Which of 10 crystals that contain niobium has a density of states near the Fermi level of 0.9 states/eV per atom, within 0.1 states/eV per atom? The density of states near the Fermi level was calculated for one candidate at a time with r2SCAN in GPAW.

Values of the mean nearest-neighbour distance from earlier calculations are available for all candidates and are shown in the table.

\begin{tabular}{lr}
\hline
candidate & mean nearest-neighbour distance (Å) \\
\hline
NbMo3C2N2 (Pm) & 2.18 \\
NbCo2Pt (Heusler) & 2.63 \\
Nb2WCN2 (Pm) & 2.08 \\
TiTaNb2N4 (P3m1) & 2.20 \\
NbMoCN (P4/mmm) & 2.18 \\
Nb2Mo3 (C2/m) & 2.72 \\
TiNb2CN2 (P3m1) & 2.18 \\
Nb2SiC (Pmmn) & 2.24 \\
TaNbN2 (Cm) & 2.21 \\
NbCo2Ni (P4/mmm) & 2.55 \\
\hline
\end{tabular}

Earlier results for crystals that contain niobium show that those with a larger mean nearest-neighbour distance mostly have a higher density of states near the Fermi level. This tendency guides the choice of the next candidate.

1. For TaNbN2, the first candidate, the calculated density of states near the Fermi level is 0.2 states/eV per atom.
2. The value lies below the target. NbCo2Pt, whose mean nearest-neighbour distance is larger at 2.63 Å, is therefore calculated next and gives 0.9 states/eV per atom.

This is the crystal that was looked for, and the search concludes after two runs.